**Target formation energy within crystals that contain yttrium**

The question is which of 12 crystals that contain yttrium reaches a formation energy of -1.0128 eV/atom, within 0.0200 eV/atom. Candidates are calculated one after another using r2SCAN+D3(BJ) in VASP 6.6.1. Known mean nearest-neighbour distance of the candidates, taken from earlier calculations:

```
candidate  structure  mean nearest-neighbour distance (Å)
Y2Bi2SbCl       P3m1                                 3.03
YNbTe2Se2      P-6m2                                 2.82
YTaSe3S3          Pm                                 2.43
Y2Bi2NCl        P3m1                                 2.82
YTaSe4         P-6m2                                 2.72
Y2Bi2AsCl       P3m1                                 2.96
YTaP2Cl2       P-6m2                                 2.67
YTaS6             Pm                                 2.32
YTaSe6            Pm                                 2.58
YTaSe2S4          Pm                                 2.38
YCI             C2/m                                 2.25
Y2Bi2PCl        P3m1                                 2.92
```

The choice follows earlier results for crystals that contain yttrium: those with a larger mean nearest-neighbour distance mostly have a higher formation energy as well.

Starting with YCI: -1.2297 eV/atom.

Since the value is too low, YTaSe6 is tried next for its larger mean nearest-neighbour distance of 2.58 Å. It gives -1.0010 eV/atom.

The search ends here, with this crystal as the answer.